# Finding the strain along a shortest lattice vector under uniaxial stress that gives Bi2S3 (single layer) a set minimum direct gap

The task: find the strain along a shortest lattice vector under uniaxial stress that gives Bi2S3 (single layer) a minimum direct gap of 1.26 eV, within 0.01 eV. We calculate with PBE in VASP 6.6.1. We can run the calculation only at 0, +1.5, +3 and +6 %.

The search starts at 0 %, with a result of 1.49 eV. The first run used a setting at one end of the range and gave a value that is too high. Only settings on one side remain. The next run therefore uses +3 %, which gives 1.41 eV. The last step goes the right way but not far enough. We move on to +6 %. It gives 1.26 eV. That is close enough to 1.26 eV, and we stop here after three runs.